**Setting the biaxial strain in the (001) plane for a target mean nearest-neighbour distance in NiCu7 (Fm-3m)**

We look for the biaxial strain in the (001) plane that gives NiCu7 (Fm-3m) a mean nearest-neighbour distance of 2.4815 Å, within 0.0030 Å, using PET-OMat-S calculations in UPET. The available runs cover -2.4, -1.6, -0.8 and 0 % and nothing in between.

Starting from 0 %, the calculation gives 2.5427 Å. So far the result is too high, and stretching a crystal usually moves its atoms apart. That points the search toward −0.8 %, where the value becomes 2.5223 Å. A linear estimate from the last two results points to about −2.40 %. We run the nearest available setting, −2.4 %, and get 2.4817 Å. The value meets the target of 2.4815 Å within the tolerance. The search is complete after three runs.

Listed below, in order of execution, are the runs that the text has just walked through.

| strain (%) | mean nearest-neighbour distance (Å) |
|---|---|
| 0 | 2.5427 |
| −0.8 | 2.5223 |
| −2.4 | 2.4817 |